## Adjusting pressure to set the volume per atom of SrAl2SnO6 (I-42m)

For SrAl2SnO6 (I-42m), the pressure giving a volume per atom of 10.17 Å³, within 0.02 Å³, was sought. The runs used r2SCAN in VASP 6.6.1. Runs were available for 0, 2, 4 and 6 GPa, and only for these.

The run at 0 GPa came first and yielded 10.32 Å³. The value so far was too high. Because pressure lowers the volume per atom, the next run used 2 GPa, which gave 10.21 Å³. The last step went the right way but not far enough, so 4 GPa, further on, was run next. It gave 10.11 Å³. Neither 2 GPa nor 4 GPa gave a result within the tolerance, although the target of 10.17 Å³ lay between their results and no available setting lay between them. The closest result was 10.21 Å³, for 2 GPa. A straight line between the two results reached the target at about 2.8 GPa.